## Finding the share of Al replaced by Ga that gives AlAs (zinc blende) the density we want

To find the share of Al replaced by Ga at which the density of AlAs (zinc blende) comes to 3.6 g/cm³ (within 0.1 g/cm³), I did a series of PBE calculations with VASP. For the setting itself, the options are limited to 0, 25, 50, 75 and 100 %.

The first run, at 50 %, gave 4.3 g/cm³. Since the value was too high and a single run gives no direction, I tried 75 % next and got 4.7 g/cm³. A linear estimate from the last two runs gives about 6 %. Running at 0 %, the nearest setting available, gave 3.6 g/cm³. That was close enough, so the search ended after three runs.